Target: volume per atom of Si5GeC4 (Imm2) equal to 11.88 Å³ within 0.01 Å³, varying strain along [010] under uniaxial stress. Method PET-OMat-S, code UPET. The setting can only take the values -3, -2, -1 and 0 %.

The initial calculation at 0 % gives 12.07 Å³. Current result: too high. Stretching a crystal usually gives it more volume, so the correction points one way, and −1 % is the next run. It gives 12.02 Å³. The last two runs, joined by a straight line, reach the target at roughly −3.8 %. At −3 %, the nearest possible setting, the result is 11.88 Å³. This meets the target within the tolerance. Total: three runs.